Objective: the thickness of a film with (11-20) faces at which Zn4SeS3 (P3m1) has an electron affinity of 3.030 eV, to within 0.020 eV. Method: PBE+D3 as implemented in CP2K 2026.2. Structural relaxation was performed with LDA before the property calculations. Calculations are available only at the following settings: 3.8, 5.7, 7.6 and 9.5 Å.

Starting at 7.6 Å, the calculation returns 3.345 eV.

Since the value is too high and its dependence on the setting is unknown, a second point at 5.7 Å is calculated: 3.307 eV.

Since the previous step was too small, the next setting is 3.8 Å, with 3.027 eV.

This lies within the tolerance, and the search ends.